### MgHgS2 (P-4m2): the pressure that gives a chosen lattice parameter a

For MgHgS2 (P-4m2), the pressure is sought at which the lattice parameter a equals 4.082 Å to within 0.003 Å. The runs use PBEsol in GPAW. Calculations can be done at 0, 1, 2 and 4 GPa and at no other setting.

At 0 GPa, the first run gives 4.115 Å. It is known that pressure usually shortens the lattice parameters. With the current value too high, the search continues at 2 GPa, which yields 4.083 Å. This is within the tolerance, and the search ends.